Here the question is which of 15 crystals that contain titanium reaches a density of 5.4 g/cm³, give or take 0.2 g/cm³. The density is computed for one candidate at a time, with PBEsol in VASP.

For all candidates, the mean atomic mass is known in advance:

```
candidate          mean atomic mass (u)
TiSi2SnO8 (Immm)                     29
Ti2Ru2CN (I-4m2)                     54
KTi2BiO6 (Amm2)                      44
TiSiN2O (Cc)                         24
Zr3TiSe8 (I-42m)                     79
TiMn2SnO6 (R3)                       37
Ti3SiO8 (Pm)                         25
TiGe4SnO12 (C2)                      36
TiNbCo4 (F-43m)                      63
ZrTiPb2O6 (I4/m)                     65
HfTiV2O8 (P1)                        38
HfTiMoN3 (I4mm)                      61
Ba3HfTi2O9 (Cmm2)                    55
Cs2TiF6 (P-3m1)                      48
Ti3NbSi4Ge4 (C2)                     53
```

The choice is guided by earlier results for crystals that contain titanium, in which a higher mean atomic mass mostly goes with a higher density. Ba3HfTi2O9 is the first candidate. Its result is 6.9 g/cm³. Since the result is above the target, the next candidate should have a lower mean atomic mass. We choose KTi2BiO6 (44 u), which gives 6.0 g/cm³. We next take TiMn2SnO6, whose mean atomic mass of 37 u is closest to the linear estimate of 37 u from the last two results. It gives 5.5 g/cm³. This matches the target of 5.4 g/cm³ within the tolerance, so this crystal is the one we were looking for, found after three runs.